This section describes a search for the share of Sc replaced by Al that brings the refractive index of Sc3InN4 (C2/m) to 2.492, within a tolerance of 0.030. All runs used PBE in VASP 6.6.1. Only the settings 0, 33.3, 66.7 and 100 % are accessible in these calculations.

We started at 0 %, which gives 3.111. Because the first run was made at an extreme setting and its value came out too high, the search can move in one direction only. With 33.3 %, the result is 2.963.

The last step helped but was not large enough. A run further on, at 100 %, gives 2.487. With this, the target of 2.492 is met within the tolerance, and the search is finished after three runs.